# The minimum direct gap of crystals of space group C2 and the choice of a crystal

Which of 12 crystals of space group C2 reaches a minimum direct gap of 4.64 eV, within 0.20 eV? Each candidate is calculated in turn with PBE in SIESTA.

For each candidate the formation energy is known from earlier calculations and appears in the following table.

| candidate | formation energy (eV/atom) |
|---|---|
| Al2GaIn2P5 | −0.429 |
| YScSi2O7 | −3.181 |
| HfMoO5 | −2.648 |
| Al2GaIn2Sb5 | −0.158 |
| AlBN2 | −1.235 |
| Ag6TeSI2 | −0.133 |
| NaYC2O6 | −2.126 |
| Al2GaIn2N5 | −0.698 |
| LaTa2AlS8 | −1.111 |
| Ge2SnO6 | −1.363 |
| Al2GaIn2As5 | −0.375 |
| Sc2TaNbO8 | −3.168 |

The choice is guided by earlier results for crystals of space group C2, in which the minimum direct gap is mostly smaller where the formation energy is higher. Starting with Ag6TeSI2, the result is 0.66 eV. Since the result is too low, Sc2TaNbO8 is taken next, with its lower formation energy of −3.168 eV/atom. It gives 3.53 eV. The result is too low, which points to a lower formation energy. The next candidate is therefore YScSi2O7, with a formation energy of −3.181 eV/atom, and it gives 4.77 eV. This crystal matches the target, and the search ends here.